## Determination of the pressure at which CdPbTe2 (I4/mcm) attains a prescribed volume per atom

For CdPbTe2 (I4/mcm), the pressure is sought at which the volume per atom amounts to 28.74 Å³, with a tolerance of 0.10 Å³. Calculations with r2SCAN in VASP serve to find it. The settings open to calculation are restricted to 0, 1.5, 3 and 4.5 GPa.

The first run, at 1.5 GPa, gives 29.54 Å³.

The value obtained so far is too high. Since pressure lowers the volume per atom, the next run is made at 4.5 GPa, which gives 27.96 Å³.

A straight line drawn through the last two points meets the target at about 3.0 GPa. The next run is carried out at the nearest available setting, 3 GPa, with the result 28.69 Å³.

This value lies within the tolerance of the target, so the search is concluded after three runs.